### Screening crystals of space group Ccce for a target lattice parameter c

To find which of 8 crystals of space group Ccce has a lattice parameter c of 5.482 Å within 0.040 Å, I calculated the lattice parameter c for one candidate at a time with PBEsol in the unnamed code. Here are the candidates with their mean atomic mass, which is known beforehand.

| candidate | mean atomic mass (u) |
|---|---|
| NiSn4 | 107 |
| Al4Pd | 43 |
| PdSn4 | 116 |
| Al4Co | 33 |
| AuPb4 | 205 |
| PtSn4 | 134 |
| AuSi4 | 62 |
| Al4Au | 61 |

Among crystals of space group Ccce, a higher mean atomic mass has mostly gone together with a larger lattice parameter c in earlier results, and we can use that to pick candidates. For AuPb4, the first one tried, the lattice parameter c is 6.777 Å. To bring the value down, the next candidate needs a lower mean atomic mass. That is AuSi4, with 62 u, which gives 5.638 Å. Fitting a straight line to the last two results gives a mean atomic mass of about 42 u. The remaining candidate closest to that is Al4Pd (43 u), and it comes out at 5.470 Å. So this crystal is the one, found after three runs.